# Finding the share of Sn replaced by Ti at which GeSn3O8 (C2/m) attains a chosen mean nearest-neighbour distance

The aim here is to find at which share of Sn replaced by Ti the mean nearest-neighbour distance of GeSn3O8 (C2/m) comes to 1.9261 Å, within 0.0010 Å. I answer this with rigid-ion Morse calculations in LAMMPS. Calculations can be carried out only at the following settings: 0, 33.3, 66.7 and 100 %.

The initial calculation at 33.3 % resulted in 1.9356 Å. The result is too high, but one point cannot show the direction of change, so I added a run at 0 %. This gave 1.9574 Å. This step went the wrong way, so the next run used 66.7 %, on the opposite side. It gave 1.9267 Å. This lies within the tolerance around the target of 1.9261 Å, so I ended the search after three runs.